To identify which of 10 crystals that contain copper has a maximum zone-centre phonon frequency without LO shift of 411 cm⁻¹ within 10 cm⁻¹, we compute the maximum zone-centre phonon frequency without LO shift of individual candidates sequentially with PBE in VASP.

For every candidate, the mean atomic mass is available beforehand and is summarized in the table.

| candidate | mean atomic mass (u) |
|---|---|
| TaCu (CsCl type) | 122.2 |
| BaCu2PCl (I4mm) | 66.2 |
| Na4CuAuP2 (C2/m) | 51.8 |
| CsCu3S2 (P-3m1) | 64.6 |
| NaCuBrCl (R3m) | 50.5 |
| Cu2Pt (P-3m1) | 107.4 |
| Cu2HN (R3m) | 35.5 |
| CuBr (wurtzite) | 71.7 |
| TiAlCu2 (P4mm) | 50.5 |
| Al2NiCu (Cm) | 44.1 |

The choice of the next candidate is informed by earlier results for crystals that contain copper, in which the maximum zone-centre phonon frequency without LO shift tends to be lower where the mean atomic mass is higher.

For the first candidate, Cu2Pt, the calculation yields 233 cm⁻¹. This result is too low, so a crystal with a lower mean atomic mass is chosen next: CuBr, with a mean atomic mass of 71.7 u. It gives 163 cm⁻¹. For CuBr, the value departed from the target against expectation, so the mean atomic mass alone does not determine the outcome. The search proceeds nonetheless. With the result too low, CsCu3S2 is selected for its lower mean atomic mass (64.6 u). Its calculated value is 414 cm⁻¹. This identifies the crystal sought, and no further candidates need to be examined.